The pressure at which the lattice parameter c of Ti2PtMoSi4 (Pm) reaches 6.728 Å within 0.030 Å is sought. It is determined by PET-MAD-S 1.6 calculations with UPET 0.3.1. Calculations can be carried out only at 0, 4, 8 and 16 GPa.

A first run is made at 0 GPa, giving 6.898 Å. It is known that pressure usually shortens the lattice parameters. With the current value too high, 4 GPa was therefore chosen next, and 6.815 Å was obtained.

Linear estimation from the last two runs gives about 8.2 GPa. The run is made at 8 GPa, the closest available, with the result 6.733 Å. Since the target is reached within the tolerance, the search is complete.